At what biaxial strain in the (110) plane is the density of TiPt3 (Cu3Au type) equal to 17.63 g/cm³, within 0.02 g/cm³? PBEsol calculations in VASP give the answer. Runs are possible only at the following settings: -0.5, 0, +0.5 and +1 %.

The first run, at 0 %, gives 17.75 g/cm³. So far the result is too high. Because stretching a crystal usually lowers its density, the search moves to +1 %, which gives 17.52 g/cm³. A straight line through the last two runs reaches the target at about +0.52 %. The nearest available setting is +0.5 %, which gives 17.64 g/cm³. Close enough to the target. Search finished after three runs.